Finding a crystal with a given bulk modulus among crystals of three elements

The task is to find, among 11 crystals of three elements, one whose bulk modulus equals 158.9 GPa within 10.0 GPa. Calculations with PET-OMat-S in UPET are done one candidate at a time.

The mean nearest-neighbour distance of each candidate is known from earlier calculations. The values are listed below.

\begin{tabular}{lr}
\hline
candidate & mean nearest-neighbour distance (Å) \\
\hline
Cr6InSi (Pm-3) & 2.212 \\
AlIn5Sb6 (Cm) & 2.813 \\
Al5Sb3As2 (I-4m2) & 2.587 \\
CaYbMg4 (P-6m2) & 3.177 \\
Nb5CN4 (I4/m) & 2.180 \\
Co4NiRh (Cm) & 2.470 \\
Mn2SiSn (P-6m2) & 2.500 \\
Ta3Nb2C5 (R-3m) & 2.236 \\
Li7VO6 (R3) & 1.909 \\
FeCoB2 (Pmma) & 1.965 \\
HfNi4Sn (F-43m) & 2.575 \\
\hline
\end{tabular}

For crystals of three elements, earlier results indicate that the mean nearest-neighbour distance and the bulk modulus tend to move in opposite directions. This informs which candidate to try.

The search starts with Mn2SiSn, which gives 132.1 GPa. The value is too low. A smaller mean nearest-neighbour distance is called for, so Co4NiRh comes next (2.470 Å). The result is 160.0 GPa. This is the crystal we were looking for.